Question: at which biaxial strain in the (010) plane does the density of TiMo3Se4S4 (Pmm2) reach 5.48 g/cm³, within 0.02 g/cm³? Calculations with r2SCAN+rVV10 in VASP 6.6.1 answer it. Runs are possible only at 0, +1, +2 and +3 %.

The first try uses 0 % and yields 5.51 g/cm³. With the value too high, the search turns to +1 %, because stretching a crystal usually lowers its density. The run gives 5.43 g/cm³. 0 % and +1 % sit next to each other in the list of settings. Their results enclose 5.48 g/cm³, but each misses it by more than the tolerance. The search stops here with 0 % as the closest, at 5.51 g/cm³. A straight line between the two points crosses the target near +0.4 %.